### Determination of the biaxial strain in the (001) plane at which InFePN (Pmm2) attains a prescribed density of states near the Fermi level

This problem asks for the biaxial strain in the (001) plane that brings the density of states near the Fermi level of InFePN (Pmm2) to 0.55 states/eV per atom, within 0.01 states/eV per atom. Each run is a WC calculation in GPAW. The crystal structures had been relaxed with PBEsol before these calculations. A run may be performed at each of the settings -1.5, 0, +1.5 and +3 %, but at no other setting.

Starting at 0 %, the calculation gives 0.49 states/eV per atom. This is below the target. To learn which way to go, a second run is made at −1.5 %, which gives 0.46 states/eV per atom. Drawing a straight line through the last two points puts the target near +3.0 %. The next run is therefore made at +3 %, the nearest available setting, and gives 0.63 states/eV per atom. A linear estimate from the last two results places the target at about +0.9 %. The closest setting available, +1.5 %, gives 0.55 states/eV per atom. The target is thus met within the tolerance, and the search concludes after four runs.